Target: a maximum gap near the Fermi level of 1.13 eV, within 0.09 eV. Candidates: 14 silicon-doped crystals. Each is calculated in turn with PBEsol in GPAW 26.7.0.

The distance to the site's neighbours of each candidate is known from earlier calculations. The values are listed below.

\begin{tabular}{lrrr}
\hline
candidate & crystal structure & defect & mean distance to neighbours (Å) \\
\hline
Li2AlInSe4 & I-4 & Si-doped, cell of 32 atoms & 2.3981 \\
GaInSe2 & – & Si-doped, sheet, cell of 36 atoms & 2.4349 \\
Li3AlH6 & R-3 & Si-doped, cell of 40 atoms & 1.6600 \\
GeP & – & Si-doped, sheet, cell of 36 atoms & 2.3076 \\
GaAs & wurtzite & Si-doped, cell of 36 atoms & 2.4118 \\
Al2In2AsP3 & Pm & Si-doped, cell of 32 atoms & 2.4777 \\
Ge3SnSe8 & P-4 & Si-doped, cell of 24 atoms & 2.2877 \\
AlGa2As3 & Imm2 & Si-doped, cell of 30 atoms & 2.4051 \\
NaAsF6 & R-3 & Si-doped, cell of 32 atoms & 1.7000 \\
Al2GaAs3 & P3m1 & Si-doped, cell of 24 atoms & 2.4245 \\
GeO2 & P4\_2/mnm & Si-doped, cell of 24 atoms & 1.8199 \\
Al4GaAs5 & Imm2 & Si-doped, cell of 30 atoms & 2.4222 \\
AlGaSbAs & R3m & Si-doped, cell of 28 atoms & 2.4380 \\
AlGa2Sb2As & Imm2 & Si-doped, cell of 30 atoms & 2.5420 \\
\hline
\end{tabular}

Earlier results cover silicon-doped crystals. Within this group, the maximum gap near the Fermi level is mostly smaller when the distance to the site's neighbours is larger. This trend guides the next choice. Run 1: Si-doped Li3AlH6. Result: 2.59 eV. The value lies above the target. So the next candidate should have a larger distance to the site's neighbours. Si-doped GeO2 is chosen, at 1.8199 Å. Its result is 1.76 eV. Too high. The next pick is Si-doped GeP, whose distance to the site's neighbours is larger, at 2.3076 Å. It gives 1.60 eV. Since the value is too high, Si-doped Al4GaAs5 follows. Its distance to the site's neighbours of 2.4222 Å is larger. The calculation gives 1.10 eV. The condition is fulfilled by this crystal. No further candidates are examined.